The task is to find, among 12 crystals of space group R3m, a crystal whose bulk modulus is 164 GPa, to within 8 GPa. Each candidate is calculated in turn with MACE-MPA-0 in MACE. The following table shows the mean nearest-neighbour distance of the candidates, as found in earlier calculations.

```
candidate,mean nearest-neighbour distance (Å)
HfWSnC,2.3716
GeSn2C,2.3245
MgSnAsP,2.5227
Ga2In5Sb7,2.7874
TaWSiC,2.2492
MgGa4CdO8,1.9747
B7Sb3P4,2.0447
AlB4PN4,1.6088
HfAlWC,2.3225
Ge2PbC,2.1856
Zr2Ti2MoC5,2.2262
MgAlGa3CdSe8,2.5902
```

For crystals of space group R3m, a larger mean nearest-neighbour distance has mostly gone together with a lower bulk modulus in earlier results. We use this to decide which candidate to try.

The first candidate is Zr2Ti2MoC5, with a bulk modulus of 256 GPa. Too high. MgAlGa3CdSe8, with a larger mean nearest-neighbour distance of 2.5902 Å, comes next. It yields 60 GPa. Joining the last two results with a straight line points to a mean nearest-neighbour distance near 2.3971 Å. The closest remaining candidate is HfWSnC, at 2.3716 Å, which yields 152 GPa. A linear estimate from the two most recent results suggests a mean nearest-neighbour distance of roughly 2.3431 Å. The closest candidate left is GeSn2C, at 2.3245 Å, which yields 73 GPa. The rule of thumb does not hold for GeSn2C, whose result lies further from the target. Clearly more than the mean nearest-neighbour distance counts here, and we continue. As the value falls short of the target, a crystal with a smaller mean nearest-neighbour distance is chosen next. This is TaWSiC, at 2.2492 Å, and the result is 167 GPa. That is close enough to 164 GPa, and the search ends with this crystal.